Search for the share of Pt replaced by Ga that yields a specified density of states near the Fermi level in AgPt3 (Cu3Au type)

The aim is to identify the share of Pt replaced by Ga for which the density of states near the Fermi level of AgPt3 (Cu3Au type) equals 0.817 states/eV per atom to within 0.010 states/eV per atom. This is addressed by calculations with the unnamed code at the r2SCAN level. Runs can be carried out at 0, 3.7, 8.33 and 16.67 % and at no other settings.

A first run at 8.33 % gives 0.739 states/eV per atom.

The result falls short of the target. The direction of change cannot be inferred from one run alone, so a second run is made at 0 %. It gives 0.818 states/eV per atom.

The result therefore agrees with the target of 0.817 states/eV per atom within the tolerance, so no further runs were made. In total, two runs were required.

Interpolating between the results, a value of exactly 0.817 states/eV per atom corresponds to a setting of approximately 0.11 %.